Among 10 crystals that contain germanium, we look for a band gap of 3.75 eV, within 0.10 eV. Calculations with rev-vdW-DF2 in VASP test the candidates one after another. All structures come from an earlier relaxation with r2SCAN. Each candidate comes with a known mean atomic mass:

```
candidate                  mean atomic mass (u)
HfTiSiGe (Cmm2)                              82
SiGe7Sn4 (P3m1)                              84
HfGeO3 (cubic perovskite)                    60
GeO2 (P6_222)                                35
TiGe2 (Fddd)                                 64
Si2Ge3Sn (P3m1)                              65
ZnGe2O3 (C2/m)                               43
HfGeO4 (Pmn2_1)                              53
Ge6SnC (P3m1)                                71
TiGeO4 (P321)                                31
```

For crystals that contain germanium, earlier results help. When the mean atomic mass is higher, the band gap is mostly smaller. The choice follows this trend.

First up: HfGeO4, with a band gap of 2.20 eV.

Below target, so the search turns to a lower mean atomic mass. GeO2 has 35 u and gives 3.33 eV.

That is too low. So a crystal with a lower mean atomic mass comes next: TiGeO4, whose mean atomic mass is 31 u. It gives 3.77 eV.

That is close enough to 3.75 eV. The search ends after three runs.